Picking one of the crystals of three elements by its effective hole mass

The question: which of 9 crystals of three elements has an effective hole mass of 0.6 mₑ, within 0.1 mₑ? The effective hole mass is calculated with PBE+D3(BJ) in Quantum ESPRESSO, one candidate at a time. Structure relaxation was done separately, with PBE.

Previous calculations already give one property for each candidate. That property is the band gap. The table shows it.

| candidate | structure | band gap (eV) |
|---|---|---|
| Al2AsP | R3m | 1.4 |
| ZnSiN2 | Pna2_1 | 3.2 |
| Al5P4N | Imm2 | 0.6 |
| GaInP2 | P3m1 | 0.6 |
| AlB5P6 | Cm | 1.0 |
| Al2BN3 | Immm | 2.3 |
| GaBP2 | R3m | 0.5 |
| Zn2TeSe | P3m1 | 0.4 |
| MgZn6O7 | Imm2 | 0.9 |

The trend holds within crystals of three elements. Earlier results link a larger band gap to a larger effective hole mass in most cases. So the band gap guides the choice.

We start with GaBP2. The result is 0.3 mₑ. The result is too low. Al2AsP has a larger band gap, namely 1.4 eV. It comes out at 0.3 mₑ. The last result is too low. So the next candidate has a larger band gap: Al2BN3, at 2.3 eV. It gives 0.6 mₑ. This is the crystal we wanted. No further candidates are needed.